# Selecting a crystal from crystals that contain scandium by its linear thermal expansion coefficient at 300 K

The aim is to find, among 10 crystals that contain scandium, a crystal with a linear thermal expansion coefficient at 300 K of 17.4 ×10⁻⁶/K, accepted within 0.4 ×10⁻⁶/K. Each candidate is calculated separately with PET-OMAD-S, using UPET.

The following table gives the Debye temperature of the candidates, as obtained in earlier calculations.

| candidate | structure | elastic Debye temperature (K) |
|---|---|---|
| Sc4As3P | Pm-3m | 413 |
| Sc4AsP3 | Pm-3m | 474 |
| Sc3ZrN4 | Pm-3m | 843 |
| ScAlAu2 | Heusler | 198 |
| Sc3SnC | Pm-3m | 515 |
| Sc4SbP3 | Pm-3m | 431 |
| ScTiN2 | P4/mmm | 905 |
| YScN2 | R3m | 394 |
| YScP2O8 | I-4m2 | 624 |
| Sc4Ag3Rh | Im-3m | 297 |

In earlier results for crystals that contain scandium, the linear thermal expansion coefficient at 300 K mostly falls as the Debye temperature rises, so that a higher Debye temperature goes with a smaller linear thermal expansion coefficient at 300 K. The candidates are chosen accordingly.

1. The first candidate is Sc3ZrN4, with a calculated linear thermal expansion coefficient at 300 K of 6.4 ×10⁻⁶/K.
2. The result is below the target. The search therefore moves to a crystal with a lower Debye temperature, Sc4Ag3Rh (297 K), which gives 15.6 ×10⁻⁶/K.
3. Because the value is too low, the search turns to ScAlAu2, which has a lower Debye temperature (198 K). The calculation gives 17.2 ×10⁻⁶/K.

With this result inside the tolerance, the crystal is identified, and the workflow stops after three runs.